**Data on HfTaSi2 (R-3m): strain along [11-20] under uniaxial stress and the resulting uniaxial stress**

Runs with PET-OMat-S in UPET 0.3.1 are used to find the strain along [11-20] under uniaxial stress at which HfTaSi2 (R-3m) has a uniaxial stress of 1.0 GPa, to within 0.1 GPa. Calculations are available only at the following settings: -2, -1, +1 and +2 %.

At +1 %, the first run yields 0.5 GPa. Because more stretching needs more tensile stress, a value that is too low points the search towards +2 %, where the result is 1.0 GPa. As this falls within the tolerance, the search is complete.